# Finding the biaxial strain in the (0001) plane at which MgTi4O8 (R-3m) attains a target mean nearest-neighbour distance

This section determines the biaxial strain in the (0001) plane at which MgTi4O8 (R-3m) has a mean nearest-neighbour distance of 2.0071 Å, to within 0.0006 Å, using PBEsol calculations in Quantum ESPRESSO. Only a fixed set of settings could be run, namely 0, +0.5, +1 and +1.5 %.

The first run, at +0.5 %, gave 1.9988 Å. It is known that stretching a crystal usually moves its atoms apart. Because the current value was too low, this pointed to +1 % as the next setting, and the run there gave 2.0029 Å.

The last two runs, joined by a straight line, point to about +1.51 %. I therefore calculated at +1.5 % and obtained 2.0070 Å. I reached the target after three runs: +1.5 % gives 2.0070 Å.